Adjusting the strain along [010] under uniaxial stress to set the effective hole mass of Cs2LiVS4 (Fddd)

This section describes a search: at which strain along [010] under uniaxial stress does the effective hole mass of Cs2LiVS4 (Fddd) come to 2.06 mₑ, within 0.01 mₑ? The calculations were done with PBEsol, using VASP. Keep in mind that calculations can be run only at -1.2, 0, +1.2 and +2.4 %, so the answer has to be one of these settings.

Our starting point is -1.2 %, which gives 2.02 mₑ.
Because the first run already sat at the end of the range and came out too low, every remaining setting lies on one side of it. We therefore continued with +1.2 % and obtained 2.11 mₑ.
From the last two runs, a linear estimate gives about -0.1 %. At 0 %, the nearest available setting, the result is 2.06 mₑ.
That is close enough to the target of 2.06 mₑ, and the search stops after three runs.